The task is to find the strain along [0001] under uniaxial stress that brings the mean nearest-neighbour distance of Co3Rh (P-6m2) to 2.480 Å, within 0.001 Å. Each run is a calculation with PBEsol in GPAW. Runs are possible at -1, -0.5, 0, +0.5 and +1 %, and at no other setting.

The first run, at 0 %, gives 2.471 Å. So far the result is too low. It is known that stretching a crystal usually moves its atoms apart. The search therefore moves to +0.5 %. The value there is 2.475 Å.

On a linear estimate, the target lies at about +1.12 %. The nearest setting we can use is +1 %. There the value is 2.480 Å. The result is close enough to 2.480 Å. The search is complete after three runs.